The task is to find the biaxial strain in the (001) plane that brings the volume per atom of Al3InP4 (P-43m) to 22.74 Å³, within 0.01 Å³. Each run uses GFN1-xTB in tblite. Only the settings -0.5, 0, +0.5 and +1 % are available for this search.

The first run, at 0 %, gives 22.65 Å³.

The current value is too low. It is known that stretching a crystal usually gives it more volume. This points the search to +1 %, and the run there gives 22.84 Å³.

A straight line through the last two runs reaches the target at about +0.47 %. The nearest available setting is +0.5 %, and it gives 22.75 Å³.

The value falls within the tolerance of the target, which ends the search.